Our aim was to locate the biaxial strain in the (100) plane at which SnO2 (rutile) has a maximum zone-centre phonon frequency without LO shift of 717 cm⁻¹, allowing a deviation of 1 cm⁻¹, and we did this through a series of PBEsol calculations in VASP. Our runs are restricted to 0, +1, +2 and +3 %, which means any answer must come from among these points.

Our starting point was 0 %, where the calculation gave 733 cm⁻¹. After the first run, made at an extreme of the range, came out too high, the direction of the search was fixed, and the following run at +1 % produced 725 cm⁻¹. Drawing a straight line through the two most recent results puts the target near +2.0 %. We therefore chose +2 %, which is as close as the settings allow, and found 717 cm⁻¹. The target of 717 cm⁻¹ is therefore met at +2 %, where the value is 717 cm⁻¹, and three runs were needed to get there.